Searching crystals of space group P4/mmm that contain hydrogen for a chosen density

To find a density of 11.757 g/cm³, within 0.200 g/cm³, among 12 crystals of space group P4/mmm that contain hydrogen, we evaluate the candidates one at a time with PBE in VASP. Each candidate's mean atomic mass is known in advance, as the following table shows.

```
candidate  mean atomic mass (u)
ZnH2                      22.47
SmBiH3                    72.47
LiBH4                      3.63
NaCuH3                    17.91
Al2H                      18.32
NaCuH4                    15.09
Ca2Te2H5                  37.82
Ca3H2C                    22.38
HgH2                      67.54
CdH2                      38.14
SiTe4H                    89.92
Cu6Au2H                   86.25
```

Earlier results indicate that, within crystals of space group P4/mmm that contain hydrogen, the density is mostly higher where the mean atomic mass is higher. This trend guides the selection.

A calculation for LiBH4, the first candidate, yields 0.923 g/cm³. Since the value is too low, the search moves to Cu6Au2H, whose mean atomic mass is higher at 86.25 u. Its result is 11.662 g/cm³. The search therefore ends with this crystal, after two runs.